The biaxial strain in the (0001) plane at which GaN (wurtzite) has a volume per atom of 11.502 Å³ (tolerance 0.020 Å³) is determined from a series of PET-OMAD-S calculations with UPET 0.3.1. Calculations are available only at -0.75, 0, +0.75 and +1.5 %.

At 0 %, the calculation yields 11.381 Å³. It is known that stretching a crystal usually gives it more volume. As the value so far is too low, the search continued with +0.75 %. The result was 11.513 Å³. This is within the tolerance of the target, and the search ends.